# Biaxial strain in the (001) plane required for a target minimum direct gap in NaLi4Ag3S4 (P-43m)

The question is which biaxial strain in the (001) plane brings the minimum direct gap of NaLi4Ag3S4 (P-43m) to 0.997 eV, within 0.005 eV. Calculations with PBE in GPAW 26.7.0 answer it. The available settings are limited to -1, 0, +1 and +2 %.

The first run, at 0 %, gives 1.050 eV. This is above the target. To find which way to go, a second run follows at -1 %. It gives 1.051 eV. The value moved away from the target, so the next run is on the other side, at +1 %. It gives 1.000 eV. This meets the target of 0.997 eV within tolerance, so no further runs are needed.